Which of 15 films that contain lead has an electron affinity of 3.28 eV, within 0.07 eV? The electron affinity is calculated with r2SCAN in the unnamed code, one candidate at a time. Earlier calculations provide the following band gap for the candidates.

| candidate | crystal structure | film | band gap (eV) |
|---|---|---|---|
| TlPbI3(110) | Cmcm | 8.7 Å | 2.904 |
| K2Ge2Pb2O7(10-10) | P-3 | 15.0 Å | 2.881 |
| Pb7SeS6(100) | C2/m | 8.6 Å | 0.956 |
| Ca6Pb4S5F10(11-20) | – | 10 Å, Pb at the surface | 2.594 |
| PbS(001) | rock salt | 9.0 Å | 1.283 |
| SnPb4Te2S3(010) | I4mm | 6.2 Å | 0.814 |
| Pb2TeSe(001) | C2/m | 7.3 Å | 0.494 |
| SrPbCl4(11-20) | – | 8 Å, Pb at the surface | 4.027 |
| SnPbSe2(11-20) | R-3m | 17.3 Å | 0.784 |
| Si9Pb(11-20) | R3m | 5.9 Å | 0.153 |
| Pb3Se2S(010) | Immm | 12.1 Å | 1.478 |
| PbSO3(010) | P2_1/m | 10.6 Å | 3.490 |
| PbSeO3(001) | P2_1/m | 19.2 Å | 3.737 |
| CaPbH4(100) | Pmn2_1 | 9.0 Å | 1.317 |
| Pb5Te2Se2S(11-20) | R3m | 6.6 Å | 0.850 |

Previous results for films that contain lead relate the two properties. Those with a larger band gap mostly have a smaller electron affinity, and this directs the choice.

Ca6Pb4S5F10(11-20) is calculated first and gives an electron affinity of 2.56 eV. A value below the target calls for a smaller band gap. The choice is PbS(001), whose band gap is 1.283 eV, and its result is 3.32 eV. This is the crystal sought. The search ends after two runs.